## Which of the crystals that contain scandium has the wanted bulk modulus

Of 10 crystals that contain scandium, I want the one whose bulk modulus is 150.88 GPa, within 4.00 GPa. Calculations with PET-OMat-S in UPET are done for one candidate at a time.

The formation energy of each candidate is known from earlier calculations and is listed below.

```json
[
  {"candidate": "ScMn6Si3Sn3", "structure": "P-6m2", "formation energy (eV/atom)": -0.20},
  {"candidate": "Sc2TaNbRu4Si4", "structure": "Pm", "formation energy (eV/atom)": -0.76},
  {"candidate": "Sc2ZrN3", "structure": "P-3m1", "formation energy (eV/atom)": -1.96},
  {"candidate": "ScAuP", "structure": "P-62m", "formation energy (eV/atom)": -0.79},
  {"candidate": "MgScGaSnN4", "structure": "Pm", "formation energy (eV/atom)": -0.70},
  {"candidate": "Y2Sc4AlN7", "structure": "R3m", "formation energy (eV/atom)": -1.73},
  {"candidate": "ScGaAu", "structure": "P6_3mc", "formation energy (eV/atom)": -0.74},
  {"candidate": "Sc2AlN3", "structure": "Cmc2_1", "formation energy (eV/atom)": -1.64},
  {"candidate": "MgScBiSb", "structure": "P4/nmm", "formation energy (eV/atom)": -0.38},
  {"candidate": "YScN2", "structure": "P-3m1", "formation energy (eV/atom)": -1.83}
]
```

For crystals that contain scandium, those whose formation energy is higher have mostly had a bulk modulus that is lower, according to earlier results. That guides which candidate comes next.

I start with Y2Sc4AlN7, which gives 183.11 GPa. Above target. The next choice is Sc2AlN3, with a higher formation energy of -1.64 eV/atom, giving 153.57 GPa. That matches the target of 150.88 GPa, and the search stops after two runs.